Setting the band gap of NaHO (Cmcm) by strain along [010] under uniaxial stress

Target: a band gap of 2.902 eV for NaHO (Cmcm), within 0.008 eV. Setting: strain along [010] under uniaxial stress. Method: PBE in VASP. The available settings are limited to -4.5, -3, -1.5 and 0 %.

The first run, at 0 %, gives 2.849 eV. Run one used an extreme setting, and its value was too low. That leaves settings on one side only, and −3 % comes next, giving 2.950 eV. Using a straight line through the two latest runs, the estimate is about −1.6 %. The nearest setting available is −1.5 %. Result: 2.901 eV. That is within tolerance of the target, so the search stops here after three runs.